Calculations with TPSS in VASP are performed on one candidate at a time to find which of 13 crystals that contain nitrogen has a mean nearest-neighbour distance of 2.164 Å, within 0.010 Å. For all candidates the mean atomic mass is available beforehand, as given below.

| candidate | structure | mean atomic mass (u) |
|---|---|---|
| Al3PN2 | P3m1 | 23.32 |
| TiTaN | P4/nmm | 80.94 |
| InN | zinc blende | 64.41 |
| ScAlN2 | P4/nmm | 24.99 |
| GaInN2 | R-3m | 53.14 |
| MoN | P6_3mc | 54.98 |
| Sc3BN4 | R-3m | 25.21 |
| ZnSiN2 | R-3m | 30.37 |
| TiTaNbN3 | P3m1 | 60.62 |
| GaInN2 | R3m | 53.14 |
| AlGa2N3 | P3m1 | 34.74 |
| TaNbN2 | Imm2 | 75.47 |
| Al3InSb3N | R3m | 71.88 |

Earlier results for crystals that contain nitrogen show that those with a higher mean atomic mass mostly have a larger mean nearest-neighbour distance. This trend was used to guide the choice of candidates. The search is begun with Al3PN2, giving 1.971 Å. The value is too low, and MoN, having a higher mean atomic mass of 54.98 u, is therefore examined. It gives 2.157 Å. This crystal is therefore the one that was sought, and the search was concluded after two runs.